Calculations with PBEsol in VASP 6.6.1 were used to find at which share of Rh replaced by Pt the formation energy of Ni2Rh3Ru (C2/m) came to 0.013 eV/atom, within 0.004 eV/atom. At no setting other than 0, 33.3, 66.7 and 100 % was a run possible.

At 33.3 %, the starting point, the result was 0.052 eV/atom. Because the value was too high and the direction of change was not yet known, 0 % was tried next, with a result of 0.084 eV/atom. A straight line through the last two runs reached the target at about 74 %. The nearest available setting, 66.7 %, gave 0.024 eV/atom. The last step had gone the right way but not far enough, so the next run was made further on, at 100 %. It gave 0.010 eV/atom. The target of 0.013 eV/atom was thereby met within the tolerance, and the search ended after four runs.